The aim is to find, among 12 crystals that contain gallium, one with a band gap of 1.024 eV, within 0.200 eV. Candidates are calculated one after the other with LDA in GPAW 26.7.0. Before these calculations, all structures had been relaxed with r2SCAN.

Candidates, with their mean atomic mass as already known:

| candidate | mean atomic mass (u) |
|---|---|
| AlGa2InP4 (Cm) | 50.6 |
| Al2GaB3N6 (P31m) | 20.0 |
| GaInAs2 (P3m1) | 83.6 |
| ScTaGa2Ag2 (Pmc2_1) | 96.8 |
| Ga8AsP7 (Cm) | 53.1 |
| Al4Ga2As3P3 (Pm) | 47.1 |
| Al3GaPN3 (Pm) | 28.0 |
| NbGaO4 (I-4m2) | 37.8 |
| AlGaIn4As3P3 (Cm) | 72.8 |
| Al5GaN6 (P31m) | 24.1 |
| GaInSb2 (P3m1) | 107.0 |
| GaPt6SiGe (P-6) | 149.0 |

Previous results on crystals that contain gallium indicate that the band gap is mostly smaller when the mean atomic mass is higher. This trend directs the search. Run 1: AlGaIn4As3P3, with a band gap of 0.156 eV. The result falls short of the target. Next comes AlGa2InP4, whose mean atomic mass is lower at 50.6 u. Result: 0.991 eV. This matches 1.024 eV within the tolerance. The search ends here.